For 11 crystals of space group P-4m2, the degree of spin polarisation near the Fermi level is calculated with SCAN in VASP, candidate by candidate, until one reaches 41.51 % within 2.00 %. These calculations start from structures relaxed with another method, PBEsol.

The table below gives the known mean atomic mass for every candidate.

| candidate | mean atomic mass (u) |
|---|---|
| AlFeNi3Pd3 | 72.27 |
| MnFeCo3Ni3 | 57.96 |
| Al2Co2CuPt | 71.74 |
| TiNbO4 | 34.13 |
| Mg2Co3Pt3C2 | 83.47 |
| La2CoCuSb4 | 110.92 |
| Mn2NCl | 39.83 |
| Mn3In2Re3C2 | 97.71 |
| Al2CuPtRu2 | 85.79 |
| AlFeCu3Pd3 | 74.09 |
| NbVO4 | 34.64 |

Earlier results for crystals of space group P-4m2 show that those with a higher mean atomic mass mostly have a lower degree of spin polarisation near the Fermi level. The search uses this to choose the next candidate.

For Mg2Co3Pt3C2, the first candidate, the result is 27.23 %.

The result is too low, so the next candidate has a lower mean atomic mass: Al2Co2CuPt, with 71.74 u. It gives 41.15 %.

This crystal is the one that was looked for, and the search ends after two runs.